The question was which of 9 crystals of space group Cm had a volume per atom of 12.78 Å³, within 0.60 Å³. The volume per atom was calculated with PET-OMAD-S in UPET, one candidate at a time.

For every candidate, the mean atomic mass had been known beforehand. The values are given below.

| candidate | mean atomic mass (u) |
|---|---|
| Nb2MoSi4Ge2 | 60 |
| AlGa6Sb2As5 | 76 |
| GaIn5As3P3 | 80 |
| Sc3AlGaN5 | 30 |
| Cd3Te2S | 104 |
| B4AsP3 | 26 |
| Ti4Al3Mo | 46 |
| NbWAsP3 | 74 |
| TaNb2VO10 | 41 |

Among crystals of space group Cm, a higher mean atomic mass had mostly gone with a larger volume per atom in earlier results. The choice of candidates followed this trend.

A first calculation, for B4AsP3, gave a volume per atom of 12.07 Å³. Since the result was too low, the search moved to Sc3AlGaN5, a crystal with a higher mean atomic mass of 30 u. Its value was 10.29 Å³. The calculation for Sc3AlGaN5 went against the rule of thumb and led away from the target. Evidently more than the mean atomic mass mattered. The search went on. Since the result was too low, the search moved to TaNb2VO10, a crystal with a higher mean atomic mass of 41 u. Its value was 13.17 Å³. The crystal examined last was accordingly the one being looked for.